Finding the biaxial strain in the (001) plane at which Ti2TaVC4 (C2/m) reaches the wanted density

At which biaxial strain in the (001) plane does the density of Ti2TaVC4 (C2/m) come to 7.93 g/cm³, within 0.02 g/cm³? We answer this with SevenNet-l3i5 calculations in SevenNet. Runs are possible only at -4.5, -3, -1.5 and 0 %.

Run 1 at −1.5 % gives 7.78 g/cm³. The value so far is too low. Since stretching a crystal usually lowers its density, the next run used −3 %, which gave 7.94 g/cm³. That lies within tolerance of the target of 7.93 g/cm³. The search ends after two runs.